We want to find, among 12 crystals of space group P3m1 that contain oxygen, a crystal with a shear modulus of 35.0 GPa, allowing 0.9 GPa either way. The shear modulus is calculated for one candidate after another with PBEsol in GPAW 26.7.0. Here is the formation energy for each candidate, as found in earlier calculations.

```
candidate	formation energy (eV/atom)
YAlO3	-3.0698
CaZn3O4	-1.7433
LaLuO3	-3.4521
Mg2ZnCdO4	-1.9143
LaCeO3	-3.3546
Zn3CdO4	-1.3179
Zr2HfPb3O9	-2.5527
LuYO3	-3.5798
LaYO3	-3.5170
MgZnCd2O4	-1.4891
MgZnO2	-2.0577
ScInO3	-2.5150
```

Earlier results tell us something helpful about crystals of space group P3m1 that contain oxygen: those with a higher formation energy mostly have a lower shear modulus. We let this guide the search.

Starting with MgZnO2, we get a shear modulus of 42.4 GPa. To bring the value down toward the target, we try Zn3CdO4, with a higher formation energy of -1.3179 eV/atom. The result is 30.9 GPa. If the formation energy and the result were linked by a straight line, the target would sit at about -1.5817 eV/atom. We choose MgZnCd2O4, whose formation energy of -1.4891 eV/atom is closest, and get 27.9 GPa. This is a reminder that a rule of thumb can fail: MgZnCd2O4 took us further from the target. The formation energy is not the only factor, so we keep searching. To bring the value up toward the target, we try Mg2ZnCdO4, with a lower formation energy of -1.9143 eV/atom. The result is 34.9 GPa. We are now close enough to the target of 35.0 GPa, and this crystal is the one we wanted.